This search goes through 9 crystals of the CsCl type that contain palladium to find one with an elastic constant C12 of 155.7 GPa within 2.0 GPa. Candidates are calculated one by one using r2SCAN in the unnamed code.

We start from the volume per atom of each candidate, which earlier calculations provide. The table shows the values.

\begin{tabular}{lr}
\hline
candidate & volume per atom (Å³) \\
\hline
CuPd & 13.2 \\
AlPd & 14.2 \\
GaPd & 14.6 \\
CaPd & 21.5 \\
InPd & 17.4 \\
MnPd & 15.0 \\
CdPd & 17.0 \\
BePd & 11.1 \\
AuPd & 16.3 \\
\hline
\end{tabular}

Within crystals of the CsCl type that contain palladium, earlier results link the two properties. Crystals with a larger volume per atom mostly have a lower elastic constant C12, and we pick the next candidate with this in mind. The search begins with CdPd. Its elastic constant C12 is 127.9 GPa. Too low. We pick MnPd, whose volume per atom is smaller at 15.0 Å³, and obtain 155.0 GPa. This crystal meets the target of 155.7 GPa within the tolerance, so we stop after two runs.